For Pt2SiGe (Pmn2_1), the biaxial strain in the (001) plane is sought at which the in-plane stress comes to −6.99 GPa (within 0.70 GPa). The runs use PBE in VASP. The accessible settings are limited to -3, -1.5, +1.5 and +3 %.

At +1.5 % the first run gives 3.11 GPa. The result so far is too high. As more stretching needs more tensile stress, the search moves to −1.5 %, which yields −3.60 GPa.

By a straight line through the last two points, the target lies at about −3.0 %. −3 % is nearest and gives −7.40 GPa. The result is close enough to −6.99 GPa, and the search is complete after three runs.